We sought the pressure at which the lattice parameter a of ZrTiW3C5 (R3m) reaches 3.1400 Å within 0.0020 Å, using SevenNet-l3i5 calculations in SevenNet. Calculations are available only at the following settings: 0, 3, 6 and 12 GPa.

At 0 GPa, the calculation gives 3.1628 Å.

Because pressure usually shortens the lattice parameters, a value that is too high indicates on which side the target lies. The next run was therefore made at 3 GPa and yielded 3.1522 Å.

Drawing a straight line through the two most recent runs gives an estimate of about 6.5 GPa. The nearest setting available is 6 GPa, which yields 3.1412 Å.

With the target of 3.1400 Å reproduced within the tolerance, the search is complete.

The calculations described above are listed in the following table in the order in which they were performed.

\begin{tabular}{lr}
\hline
pressure (GPa) & a (Å) \\
\hline
0 & 3.1628 \\
3 & 3.1522 \\
6 & 3.1412 \\
\hline
\end{tabular}